Band gap of Sc2GaInO6 (Cm) as a function of strain along [010] under uniaxial stress

The question considered here is at which strain along [010] under uniaxial stress the band gap of Sc2GaInO6 (Cm) reaches 3.51 eV, to within 0.02 eV. It is answered by calculations with r2SCAN in the unnamed plane-wave code. The crystal structures had previously been relaxed with PBE, and these calculations were made on the relaxed structures. The available settings are restricted to -1.5, -0.75, 0, +0.75 and +1.5 %, and no intermediate values can be computed.

At -0.75 %, the starting point, the result is 3.83 eV. The result lies above the target. To establish which way to move, a second run is made at -1.5 %, yielding 3.85 eV. Moving in the opposite direction, the next run is made at +0.75 %. It gives 3.57 eV. A straight line through the last two runs reaches the target at about +1.23 %. The nearest available setting is +1.5 %, which gives 3.51 eV. It agrees with the target of 3.51 eV within the tolerance, which concludes the search.